### Selecting from crystals that contain iron by target longitudinal speed of sound

One candidate at a time, the longitudinal speed of sound of 9 crystals that contain iron is calculated with SevenNet-0 in SevenNet 0.13.0 until one comes to 4.52 km/s within 0.06 km/s.

The mean atomic mass of each candidate is already known and is listed below.

```
candidate             mean atomic mass (u)
Fe2CoNi (R-3m)                       57.33
Ti2V2Mn2FeCo (P4mm)                  52.78
FeCoB2 (Amm2)                        34.10
La3Fe4Ir4B6 (Fmm2)                   86.70
HfFeIr6 (Fm-3m)                     173.46
Fe2SiGe (P2_1)                       53.10
Mn2Fe2Co3Pt7 (P4mm)                 125.99
Fe2Ni (antifluorite)                 56.79
Fe2Ni5Rh (Pmmm)                      63.51
```

Earlier results for crystals that contain iron show that those with a higher mean atomic mass mostly have a lower longitudinal speed of sound, which guides the choice. The search starts with Fe2Ni5Rh, which gives 5.22 km/s. That is too high. The next candidate has a higher mean atomic mass: La3Fe4Ir4B6 (86.70 u), which gives 4.85 km/s. Too high, so the search moves to a higher mean atomic mass and takes Mn2Fe2Co3Pt7, with 125.99 u. The result is 3.16 km/s. Search closed without a match. On the results so far and the rule guiding the search, the wanted crystal should have a mean atomic mass between 86.70 u and 125.99 u, but none of the untried candidates falls within that range. The nearest result was that of La3Fe4Ir4B6, at 4.85 km/s.